We sought, among 11 crystals that contain sulfur, a crystal with an isotopically pure lattice thermal conductivity at 300 K of 13.1 W/(m K) to within 0.5 W/(m K). Candidates were calculated one after another with PET-OMat-S+D3(BJ) using UPET 0.3.1.

The mean atomic mass of each candidate is already known and is listed below.

| candidate | structure | mean atomic mass (u) |
|---|---|---|
| ZnAl2S4 | spinel | 35 |
| LaSCl | P4/nmm | 69 |
| CuInS2 | P3m1 | 61 |
| NaNbS2 | P6_3/mmc | 45 |
| MgZn3SeS3 | R3m | 49 |
| LaSF | P4/nmm | 63 |
| CdS | R3m | 72 |
| ZnAgPS4 | I-4 | 47 |
| Zn3CdS4 | P-4m2 | 55 |
| MgS | P6_3mc | 28 |
| ScCuS2 | P3m1 | 43 |

The choice of candidates was guided by earlier results for crystals that contain sulfur, in which a higher mean atomic mass mostly goes with a lower isotopically pure lattice thermal conductivity at 300 K.

We began with LaSCl, for which the isotopically pure lattice thermal conductivity at 300 K is 3.3 W/(m K). With the value below the target, the search moved to ZnAgPS4, a crystal with a lower mean atomic mass (47 u), which gives 1.8 W/(m K). The outcome for ZnAgPS4 does not follow the rule of thumb, suggesting that the mean atomic mass accounts for only part of the variation. To raise the result, we selected a crystal with a lower mean atomic mass: MgS, at 28 u. Its calculation yields 22.4 W/(m K). A straight line through the two most recent results meets the target at a mean atomic mass near 37 u. The nearest remaining candidate, ZnAl2S4 with 35 u, gives 13.3 W/(m K). With the tolerance met, this crystal is identified as the one sought.